ScAl3 (Cu3Au type): the biaxial strain in the (001) plane that gives a volume per atom of 17.68 Å³ within 0.04 Å³ is sought. Each run uses PBE in GPAW 26.7.0. Runs are possible only at -1.5, -0.75, 0, +0.75 and +1.5 %.

The starting run, at +0.75 %, yields 17.50 Å³. As stretching a crystal usually gives it more volume, a value that is too low calls for a step toward +1.5 %. That run gives 17.69 Å³. Close enough to the target of 17.68 Å³. Search finished.